## Setting the in-plane stress of InBP2 (R3m) by varying the biaxial strain in the (10-10) plane

For InBP2 (R3m), we look for the biaxial strain in the (10-10) plane that brings the in-plane stress to 5.1 GPa, within 0.5 GPa. The runs are done with PBE in VASP. Runs can only be done at -3, -1.5, +1.5 and +3 %. Nothing in between is available.

A first run at -3 % gives a value of -5.6 GPa.

The value so far is too low. Since more stretching needs more tensile stress, the next run moves to -1.5 %, which gives -2.8 GPa.

From a linear estimate through the last two points, the target lies near +2.7 %. The closest available setting, +3 %, yields 5.1 GPa.

This meets the tolerance, which ends the search after three runs.